The task: find the biaxial strain in the (11-20) plane at which InSb (wurtzite) has an in-plane stress of -0.32 GPa, within 0.07 GPa. We calculate with PBE in VASP. Runs are available at -1, -0.5, +0.5 and +1 % and at no other setting, so the answer must be one of these.

A first calculation at +1 % gives 0.70 GPa. So far the result is too high. We know that more stretching needs more tensile stress. This points us to +0.5 %, and the run there gives 0.34 GPa. A linear estimate from the last two runs points to about -0.42 %. We run at -0.5 %, the closest setting we have, and get -0.35 GPa. We are now within the tolerance, so no further run is needed. The search takes three runs in total.